CdS (zinc blende): thickness of a film with (110) faces required for a target minimum direct gap

Runs with HSE06@PBE in GPAW 26.7.0 are used to locate the thickness of a film with (110) faces at which the minimum direct gap of CdS (zinc blende) equals 2.354 eV, within 0.010 eV. The crystal structures were relaxed beforehand with r2SCAN. The calculations can be done at 6.2, 8.2, 10.3 and 12.4 Å and at no other settings.

The first calculation, at 10.3 Å, yields 2.423 eV. Result too high, direction unknown from one point. Run at 8.2 Å gives 2.538 eV. Moving the other way, to 12.4 Å, gives 2.347 eV. The target was 2.354 eV, and this result is within tolerance. Done.

Runs, in chronological order:

```
thickness (Å)  minimum direct gap (eV)
10.3                             2.423
8.2                              2.538
12.4                             2.347
```